### Search over the strain along [0001] under uniaxial stress for a specified uniaxial stress in FeRuBi2O6 (R3)

For FeRuBi2O6 (R3), we look for the strain along [0001] under uniaxial stress giving a uniaxial stress of 0.60 GPa, accepting results within 0.09 GPa. The calculations use CHGNet 0.3.0 in the chgnet package. The workflow supports runs at the following settings only: -1.6, -0.8, +0.8 and +1.6 %.

We start at −1.6 %, which gives −0.91 GPa.
At this point the result is too low. It is known that more stretching needs more tensile stress, so the search moves to +0.8 %, obtaining 0.36 GPa.
The last two runs, joined by a straight line, point to about +1.25 %. Running at the nearest available setting, +1.6 %, gives 0.79 GPa.
As the neighbouring settings +0.8 % and +1.6 % bracket 0.60 GPa but both miss the tolerance, the search closes without a result. The nearest value is 0.79 GPa, obtained at +1.6 %, and a straight line between the two results meets the target at approximately +1.25 %.

All runs from this workflow are summarised in the following table, in order of execution.

| strain (%) | uniaxial stress (GPa) |
|---|---|
| −1.6 | −0.91 |
| 0.8 | 0.36 |
| 1.6 | 0.79 |